Search over the share of Li replaced by Ag for Li (Cmcm), target density 10.35 g/cm³, tolerance 0.50 g/cm³. Method PBE, program VASP. Settings that can be run are limited to 0, 50, 75 and 100 %.

The first calculation, at 0 %, yields 0.57 g/cm³.

The starting setting was the end of the available range, and its value was too low. The search can move in one direction only. Next: 75 %, giving 7.95 g/cm³.

From a linear estimate through the last two points, the target lies at about 99 %. The nearest setting available is 100 %, which gives 10.03 g/cm³.

That meets the target 10.35 g/cm³ within tolerance. Search stopped after three runs.